Looking for a target bulk modulus among crystals of space group C2/m

This search goes through 12 crystals of space group C2/m to find one with a bulk modulus of 250 GPa, within 9 GPa. The bulk modulus is calculated for one candidate at a time, using PET-OMat-S in UPET 0.3.1.

Here is the volume per atom of each candidate, taken from earlier calculations.

| candidate | volume per atom (Å³) |
|---|---|
| In2Ag3Sn2 | 23.1 |
| Al4Cu5Ir | 14.0 |
| Hf5SnN6 | 12.4 |
| Sc2AlIn2N5 | 11.6 |
| VMo3N2 | 11.9 |
| Al2GaTe3 | 25.7 |
| CaZrNi4Ge4 | 15.7 |
| CoCu3 | 11.6 |
| Al5Cu4Pt | 14.4 |
| Co4Ru | 11.5 |
| W3Mo5N8 | 10.1 |
| Hf4ZnSn | 21.0 |

Earlier results for crystals of space group C2/m show that those with a larger volume per atom mostly have a lower bulk modulus. We use that to pick the next candidate. Starting with CaZrNi4Ge4, we get 121 GPa. Since that falls short, we go for a smaller volume per atom. W3Mo5N8, with a volume per atom of 10.1 Å³, gives 350 GPa. A linear estimate from the last two results points to a volume per atom of roughly 12.5 Å³. The closest remaining candidate is Hf5SnN6, at 12.4 Å³, which gives 212 GPa. Drawing a straight line through the last two points, the target should be near a volume per atom of 11.8 Å³. We take VMo3N2 (11.9 Å³), the nearest one left, and get 273 GPa. After four runs, the search ends without a hit. The results and the search rule point to a volume per atom between 11.9 Å³ and 12.4 Å³ for the crystal we are after, and no candidate left on the list sits there. Closest result: VMo3N2, with 273 GPa.